You want to know which of 11 crystals of space group P-3m1 comes to a volume per atom of 9.3 Å³, give or take 1.0 Å³. I work through them one at a time with PBE in VASP. Each candidate's mean atomic mass, already known beforehand, is in the table below.

```
candidate,mean atomic mass (u)
Be3B2,9.7
NiCu5,62.7
Mg2SiN2,20.9
Sc2SiF2,31.2
Fe2Pt,102.3
BeTe5,107.8
Si4Br3,50.3
GaHgP2,83.1
AlO,21.5
MgSbP,59.0
ZrTa2C2,95.4
```

For crystals of space group P-3m1, earlier results show the mean atomic mass and the volume per atom mostly rising together. I use this to pick the next candidate.

My first calculation is for Si4Br3 and gives 33.0 Å³. The value is too high. Next is Be3B2, with a lower mean atomic mass of 9.7 u, and it gives 7.4 Å³. A linear estimate places the target at a mean atomic mass near 12.7 u. Among the remaining crystals, Mg2SiN2 with 20.9 u is closest. It gives 10.8 Å³. After three runs, the search ends without a match. The results so far and the rule behind the search point to a crystal with a mean atomic mass between 9.7 u and 20.9 u, but none of the untried candidates lies in that range. The closest value comes from Mg2SiN2, at 10.8 Å³.